# Search among crystals of space group Cmmm for a target net spin moment per atom

Which of 12 crystals of space group Cmmm has a net spin moment per atom of 1.206 μB, within 0.070 μB? The net spin moment per atom is calculated with PBEsol in GPAW 26.7.0, one candidate at a time. Structures were relaxed beforehand with PBE. Earlier calculations give the density of states near the Fermi level for each candidate, as follows.

| candidate | DOS within 0.2 eV of the Fermi level (states/eV per atom) |
|---|---|
| MnCrS4 | 0.75 |
| CrSnS4 | 0.49 |
| TiVO4 | 0.48 |
| Fe3Co | 0.85 |
| HfVCo4Si4 | 0.61 |
| Fe2CoNi | 0.93 |
| Mn2Ni2N | 0.76 |
| CoNiPd2 | 1.46 |
| CdFe4PbB4 | 0.60 |
| TiRuO4 | 0.58 |
| Mn2AlB2 | 0.55 |
| VWO4 | 0.50 |

Within crystals of space group Cmmm, earlier results show density of states near the Fermi level and net spin moment per atom mostly rising together, a higher density of states near the Fermi level with a larger net spin moment per atom. This guides the search.

TiVO4 is calculated first and gives 0.167 μB. The value lies below the target, so Fe3Co is chosen for its higher density of states near the Fermi level, 0.85 states/eV per atom. It yields 2.248 μB. Drawing a straight line through the two most recent results points to a density of states near the Fermi level of roughly 0.66 states/eV per atom. Among the candidates left, HfVCo4Si4 lies closest, at 0.61 states/eV per atom, and its calculation returned 0.096 μB. Following a linear estimate, the target should lie at a density of states near the Fermi level of about 0.73 states/eV per atom. No remaining crystal is closer to this than MnCrS4, at 0.75 states/eV per atom. Its result is 0.803 μB. The last two results, joined by a straight line, suggest a density of states near the Fermi level of about 0.83 states/eV per atom. The nearest candidate still available is Mn2Ni2N at 0.76 states/eV per atom. It gives 1.215 μB. That is close enough to the target, and this crystal is the one looked for.